I looked for the thickness of a film with (11-20) faces at which OsMo (WC type) has a surface energy of 3.175 J/m², within 0.002 J/m². The runs used PBEsol in VASP. The calculations can only be done at 5.5, 6.9, 8.3 and 9.6 Å, so those are the values to pick from.

The starting point was 9.6 Å, which gave 3.172 J/m².

Since the first setting sits at the edge of the range and fell short, only one direction is open. I ran 8.3 Å next. The result is 3.176 J/m². This lies within the tolerance of the target. The search took two runs.